This brief searches 8 crystals with the zinc-blende structure for a maximum zone-centre phonon frequency without LO shift of 354.9 cm⁻¹ within 10.0 cm⁻¹. Candidates are calculated one by one with LDA in CP2K 2026.2. Earlier calculations supply the mean nearest-neighbour distance for the candidates, tabulated here.

```
candidate  mean nearest-neighbour distance (Å)
InP                                      2.529
GaP                                      2.339
BP                                       1.944
InAs                                     2.619
AlP                                      2.351
SiGe                                     2.373
HgTe                                     2.804
CdTe                                     2.793
```

Earlier results for crystals with the zinc-blende structure show that those with a larger mean nearest-neighbour distance mostly have a lower maximum zone-centre phonon frequency without LO shift, which guides the choice. First comes HgTe. Its maximum zone-centre phonon frequency without LO shift is 118.7 cm⁻¹. That is too low. The next candidate has a smaller mean nearest-neighbour distance: InP (2.529 Å), which gives 307.0 cm⁻¹. A linear estimate from the last two results places the target near a mean nearest-neighbour distance of 2.459 Å. The closest remaining candidate is SiGe, at 2.373 Å, which gives 416.3 cm⁻¹. Search closed without a match. On the results so far and the rule guiding the search, the wanted crystal should have a mean nearest-neighbour distance between 2.373 Å and 2.529 Å, but none of the untried candidates falls within that range. The nearest result was that of InP, at 307.0 cm⁻¹.